The question addressed here is the biaxial strain in the (0001) plane needed for the mean nearest-neighbour distance of AlInAsP (P3m1) to reach 2.446 Å within 0.001 Å. It is answered by revPBE+D3(BJ) calculations run in CP2K. Calculations are available only at -2.4, -1.6, -0.8 and 0 %.

Beginning at 0 %, the calculation returns 2.455 Å.
So far the value is too high. It is known that stretching a crystal usually moves its atoms apart. The next run accordingly used -0.8 % and obtained 2.446 Å.
This lies within the tolerance, and the search ends after two runs.